## Control of mean nearest-neighbour distance in Zr2SiPbO8 (I-4m2) by strain along [001] under uniaxial stress

We seek the strain along [001] under uniaxial stress for which the calculated mean nearest-neighbour distance of Zr2SiPbO8 (I-4m2) equals 1.8862 Å within 0.0004 Å. All runs use PBEsol in VASP. Runs can be carried out at 0, +0.8, +1.6 and +2.4 %, and at no other setting.

Starting at 0 %, the calculation gives 1.8831 Å.
Result so far: too low. Physical basis for the next step: stretching a crystal usually moves its atoms apart. Next setting: +0.8 %, giving 1.8864 Å.
Since this value is within the tolerance, no further run is needed. In total, the search took two runs.